The task is to identify which of 11 crystals of space group Amm2 has a transverse speed of sound of 2.70 km/s, within 0.10 km/s. The transverse speed of sound is calculated for one candidate at a time with PET-OMat-S in UPET 0.3.1.

The table below lists the mean nearest-neighbour distance of each candidate, as known from earlier calculations.

\begin{tabular}{lr}
\hline
candidate & mean nearest-neighbour distance (Å) \\
\hline
TiNbSi4 & 2.518 \\
Al3Fe2Ni3 & 2.454 \\
Si7C & 2.148 \\
PdPtSi & 2.455 \\
MgCdHg2Te3S & 2.706 \\
Ga3InSbAs3 & 2.567 \\
Cu2AgSn & 2.723 \\
ZrSiGe2 & 2.533 \\
Pd2Pt3RuSi3 & 2.440 \\
MgCo3O4 & 1.978 \\
ZrV2W3Si3 & 2.530 \\
\hline
\end{tabular}

Among crystals of space group Amm2, a larger mean nearest-neighbour distance has in earlier results mostly gone with a lower transverse speed of sound. The choice of candidates is guided accordingly. For TiNbSi4, the first candidate, the calculated transverse speed of sound is 4.31 km/s. Since the result exceeds the target, the next candidate should have a larger mean nearest-neighbour distance. This is MgCdHg2Te3S (2.706 Å), which gives 1.51 km/s. Drawing a straight line through the two most recent results gives a mean nearest-neighbour distance of roughly 2.626 Å. Among those left, Ga3InSbAs3 (2.567 Å) is nearest and yields 2.34 km/s. A linear estimate from the last two results places the target near a mean nearest-neighbour distance of 2.507 Å. The closest remaining candidate is ZrV2W3Si3, at 2.530 Å. Its result is 3.09 km/s. With the result too high, a candidate with a larger mean nearest-neighbour distance is selected, namely ZrSiGe2 at 2.533 Å. It yields 2.71 km/s. This is the crystal in question, and no further candidates are examined.